This section seeks the biaxial strain in the (001) plane for which SrHfO3 (I4/mcm) attains a band gap of 3.84 eV, allowing a deviation of 0.01 eV. The band gap is calculated with PBEsol using GPAW 26.7.0. Prior to these calculations, the crystal structures were relaxed with PBE. Runs were possible at 0, +1.5, +3 and +4.5 % only, and the discussion below is confined to these settings.

The first calculation, at 0 %, gives 3.97 eV.

An extreme setting was chosen for the first run, and the result exceeds the target. Consequently the search is confined to one side of the range. The next run, at +1.5 %, returns 3.90 eV.

A straight line through the last two results reaches the target at about +2.8 %. The nearest available setting is +3 %, which gives 3.84 eV.

This lies within the tolerance, and the search therefore ends after three runs.